Which of 13 crystals that contain nitrogen has an elastic constant C44 of 68 GPa, within 4 GPa? The elastic constant C44 is calculated with MACE-MPA-0 in MACE 0.3.16, one candidate at a time.

Earlier calculations already give the volume per atom of each candidate:

```
candidate     structure  volume per atom (Å³)
Y2InN3            P-3m1                14.226
HfNb3C2N2         P-6m2                11.330
HgSiPN             P3m1                17.824
GaIn2As2N          P3m1                22.639
ZrV3N4            Pm-3m                 9.730
TiMnN             I-4m2                11.388
YAlN2              R-3m                11.474
TiNbCN           P4/mmm                10.466
Ga3BP2N2          P-4m2                13.826
Co4Ni4CN         P4/mmm                10.164
Al2Ga3InP3N3       P31m                15.998
MgGeN2             P3m1                12.499
YSc2GaN4         P4/mmm                12.172
```

Among crystals that contain nitrogen, a larger volume per atom has mostly gone with a lower elastic constant C44 in earlier results. That is used here to pick candidates.

The first candidate is TiMnN, with an elastic constant C44 of 88 GPa.

Too high, so the next pick has a larger volume per atom. That is Ga3BP2N2, at 13.826 Å³, and it comes out at 67 GPa.

This crystal fits the target, and the search ends here.